**A worked example: pressure and the lattice parameter a of Sc2SeO2 (I4/mmm)**

Our question: at what pressure does the lattice parameter a of Sc2SeO2 (I4/mmm) reach 3.506 Å, within 0.006 Å? We answer it with PBE calculations in SIESTA 5.4.2. Runs are possible at 0, 5, 10 and 15 GPa, and at no other setting.

First try: 0 GPa. This gives 3.631 Å. So far the value is too high. Since pressure usually shortens the lattice parameters, the search moves to 10 GPa. That run gives 3.544 Å. From a straight line through the last two results, we expect the target near 14.4 GPa. The nearest setting on offer is 15 GPa. There we get 3.509 Å. That meets the tolerance. No further runs are needed.

The runs above are summarised below. Read the table from top to bottom to follow the order of work.

| pressure (GPa) | a (Å) |
|---|---|
| 0 | 3.631 |
| 10 | 3.544 |
| 15 | 3.509 |